At which strain along [001] under uniaxial stress does the minimum direct gap of Al3In3As5P (Cm) come to 1.407 eV, to within 0.010 eV? Calculations with HSE06@PBE in GPAW are used to answer this. All structures used here were previously relaxed with PBEsol. Calculations are available only at the following settings: -4.5, -3, -1.5 and 0 %.

The first run, at 0 %, gives 1.512 eV. At the extreme setting used first, the value was too high. This leaves only the settings on one side to be tried. The run at -3 % gives 1.412 eV. This value meets the target of 1.407 eV within the tolerance, which concludes the search.